Finding a crystal with a set ionisation energy among single layers

Among 14 single layers, we looked for an ionisation energy of 7.286 eV to within 0.080 eV, calculating one candidate at a time with PBE+D3 in CP2K. The structures used here had been relaxed beforehand with PBE+D3(BJ).

From earlier calculations we had the following values of band gap for the candidates.

```
candidate  band gap (eV)
Bi4Te5Se            0.93
BiIO                1.66
Bi2Te3              1.06
CuCl2               1.04
GeSn2Se6            0.37
As2S3               2.05
ZnCdBr4             3.38
Mg2Br3Cl            4.98
SiGe5P6             1.70
In2S3               1.08
PbI2                2.58
ZnSn2O3             2.32
CaBiS2F             0.72
Ga2SeS              2.19
```

For single layers, earlier results indicated that the ionisation energy is mostly higher where the band gap is larger. The choice was guided by this. For Bi4Te5Se, the first candidate, the result was 5.240 eV. The result fell short of the target, so we went to ZnCdBr4, whose band gap of 3.38 eV is larger. It gave 7.231 eV. So this was the crystal in question, found after two runs.